# Finding the biaxial strain in the (110) plane at which Ba2TiNbO6 (P4/mmm) reaches a target volume per atom

The goal is a volume per atom of 12.880 Å³ for Ba2TiNbO6 (P4/mmm), within 0.030 Å³, by adjusting the biaxial strain in the (110) plane. The runs below were done with PBEsol in VASP 6.6.1. The set of settings is fixed at -2, -1, 0, +1 and +2 %, and runs outside that set are not possible.

The first run, at +1 %, gives 13.326 Å³. So far the result is too high, and because stretching a crystal usually gives it more volume, the search moves to −1 %. That run gives 12.979 Å³. The linear estimate from the last two runs is about −1.6 %. The nearest setting I can use is −2 %, and it gives 12.808 Å³. No setting hits the target. The target of 12.880 Å³ lies between the results for −2 % and −1 %, which are neighbouring settings, but neither result is within tolerance. The closest is −2 %, with 12.808 Å³. A straight line between the two results reaches the target at about −1.6 %.

For reference, the table below lists every run from above in the order they were run.

```
strain (%)  volume per atom (Å³)
1                         13.326
−1                        12.979
−2                        12.808
```